This entry searches for the pressure at which the band gap of SiO2 (I-42d) is 6.082 eV, allowing 0.020 eV. PBEsol calculations in Quantum ESPRESSO 7.5 supply the values. Runs are possible only at the following settings: 0, 2, 4 and 8 GPa.

First run: at 0 GPa, the value is 5.835 eV.
The value from the first run, taken at an end of the range, was too low. The settings left to try all lie on the same side of it. Of these, 2 GPa is next, with a result of 6.083 eV.
With this result inside the tolerance, the search is complete after two runs.
An interpolation between runs gives about 1.99 GPa for exactly 6.082 eV.